# The strain along [1-100] under uniaxial stress that gives BaAu5 (P6/mmm) a chosen mean nearest-neighbour distance

The mean nearest-neighbour distance of BaAu5 (P6/mmm) should come to 2.9268 Å, within 0.0009 Å. The strain along [1-100] under uniaxial stress that achieves this is sought with r2SCAN in GPAW. Runs are possible only at 0, +1.5, +3 and +4.5 %.

At 0 %, the first result is 2.9333 Å. Already at an end of the range, the first run gave a value that is too high. That leaves settings on one side only. Next is +3 %, which gives 2.9210 Å. From the last two runs, a linear estimate gives roughly +1.6 %. +1.5 % is the nearest setting on offer, and it yields 2.9271 Å. Here the search ends, since the result is within the tolerance.